## Screening crystals of three elements by effective electron mass

To find which of 11 crystals of three elements reaches an effective electron mass of 0.134 mₑ within 0.020 mₑ, calculations with revPBE+D3(BJ) in GPAW are made candidate by candidate. The table below summarises the minimum direct gap of the candidates, known from earlier calculations.

| candidate | structure | minimum direct gap (eV) |
|---|---|---|
| Al4SeS3 | P3m1 | 2.4 |
| Ga4P3N | P-4m2 | 0.6 |
| Al2GaAs3 | P3m1 | 1.3 |
| RbLuS2 | R-3m | 3.1 |
| Al2GaSb3 | P3m1 | 0.7 |
| Cd4SeS3 | P-43m | 1.1 |
| BeHgS2 | P-4m2 | 1.3 |
| In4SeS3 | P3m1 | 0.8 |
| CsLuS2 | R-3m | 2.8 |
| Al4Se3S | P3m1 | 2.3 |
| Zn4SeS3 | P-43m | 2.0 |

Among crystals of three elements, a larger minimum direct gap has mostly gone with a larger effective electron mass in earlier results, and this guides the search.

The search starts with Al4SeS3, which gives 0.491 mₑ.

That is too high, so a crystal with a smaller minimum direct gap comes next: Cd4SeS3, whose minimum direct gap is 1.1 eV. It gives 0.120 mₑ.

With 0.120 mₑ, Cd4SeS3 meets the target, after two runs.